## Finding the pressure that gives CeRu4P12 (Im-3) a wanted change in volume per atom

Using LDA in the unnamed code, the change in volume per atom of CeRu4P12 (Im-3) is calculated at several values of the pressure until it comes to -2.002 %, within 0.100 %. The available settings are 2, 4, 6 and 8 GPa. Runs at other values are not possible.

At 6 GPa the result is -2.948 %.

The result lies below the target. To find the direction, a second point is calculated at 4 GPa. It gives -2.018 %. The result falls within the tolerance. No further runs are needed.